### Workflow record: volume per atom of Sr2HfNbO6 (P4/mmm) controlled by strain along [001] under uniaxial stress

The question was which strain along [001] under uniaxial stress gave Sr2HfNbO6 (P4/mmm) a volume per atom of 14.08 Å³, within 0.01 Å³. It was answered with calculations using PET-OMat-S in UPET. Runs were possible only at the following settings: 0, +0.75, +1.5 and +2.25 %.

At +2.25 %, the first run gave 14.14 Å³.

At this point the result was too high. It is known that stretching a crystal usually gives it more volume. The search therefore moved to +1.5 %, which gave 14.08 Å³.

The tolerance was met at this point, and the search ended.